The question was at which pressure the minimum optical phonon frequency of HfCoSi (half-Heusler) reached 211.8 cm⁻¹, within 1.0 cm⁻¹. We answered it with MACE-MPA-0 calculations in MACE 0.3.16. The answer had to come from runs at 0, 3, 6 and 12 GPa. Those were the only settings allowed.

The search began at 0 GPa, which gave 197.2 cm⁻¹.

The first run had used the setting at one end of the range. Its result was too low. Only settings on one side were left. The next was 3 GPa. It gave 205.1 cm⁻¹.

A linear estimate put the target at about 5.5 GPa. The next run used 6 GPa, the nearest setting. Result: 212.5 cm⁻¹.

The result was close enough to the target of 211.8 cm⁻¹. The search ended after three runs.